## Matching a desired maximum atomic spin moment within crystals that contain thulium

Among 8 crystals that contain thulium, we seek one with a maximum atomic spin moment of 1.551 μB to within 0.007 μB, calculating the maximum atomic spin moment with r2SCAN in VASP 6.6.1 for one candidate at a time.

Previously computed values of the volume per atom are collected for all candidates in the following table.

```
candidate     structure  volume per atom (Å³)
TmNiSb     half-Heusler                 20.83
TmAl3        Cu3Au type                 18.50
TmAs          rock salt                 24.18
TmHg          CsCl type                 25.09
TmNiP      half-Heusler                 16.96
TmNiBi     half-Heusler                 22.25
TmP           rock salt                 22.11
TmNiAs     half-Heusler                 18.18
```

Among crystals that contain thulium, previous calculations show that a larger volume per atom generally accompanies a smaller maximum atomic spin moment. The selection is informed by this correlation.

1. For the first candidate, TmNiP, the calculated maximum atomic spin moment is 1.704 μB.
2. The result is above the target, so TmAs, with a larger volume per atom of 24.18 Å³, is calculated next and gives 1.627 μB.
3. As this exceeds the target, a crystal with a larger volume per atom is chosen next: TmHg, with 25.09 Å³, which gives 1.444 μB.

On the basis of the results obtained and the rule guiding the search, the sought crystal is expected to have a volume per atom between 24.18 Å³ and 25.09 Å³. None of the remaining untested candidates falls within this interval, and the search therefore ends without a match after three runs. The closest result was obtained for TmAs, at 1.627 μB.